Finding the share of Mg replaced by Cd that gives MgO (rock salt) a target volume per atom

The task was to determine at which share of Mg replaced by Cd MgO (rock salt) has a volume per atom of 13.47 Å³ to within 0.20 Å³. I answered it with PBE runs in Quantum ESPRESSO 7.5. I can only run calculations at the following settings: 0, 25, 50, 75 and 100 %.

At 0 %, the first result was 9.60 Å³. Because the first result was too low at the extreme setting, only one side of the range is left to search. I took 25 % next and obtained 10.90 Å³. The linear estimate from the two latest runs is 74 %. Taking the nearest setting, 75 %, I obtained 12.78 Å³. A straight line through the last two runs reaches the target at about 93 %. The nearest available setting is 100 %, which gave 13.52 Å³. The result lies within the tolerance of the target, so no further runs are needed.